A scan over the strain along [010] under uniaxial stress to reach a wanted uniaxial stress for PtRhO4 (Cmmm)

We want to find the strain along [010] under uniaxial stress that brings the uniaxial stress of PtRhO4 (Cmmm) to -3.5 GPa, give or take 0.6 GPa, using PBEsol in VASP 6.6.1. Runs can be done at -1.5, -0.75, +0.75 and +1.5 %, but not at any setting in between or beyond.

The first run, at -1.5 %, gives -6.3 GPa. The value we have is too low, and we know that more stretching needs more tensile stress. That points us to +0.75 %. This run gives 2.7 GPa. A straight line through the last two runs reaches the target at about -0.80 %. The nearest available setting is -0.75 %, which gives -3.1 GPa. That meets the target of -3.5 GPa. The search is complete after three runs.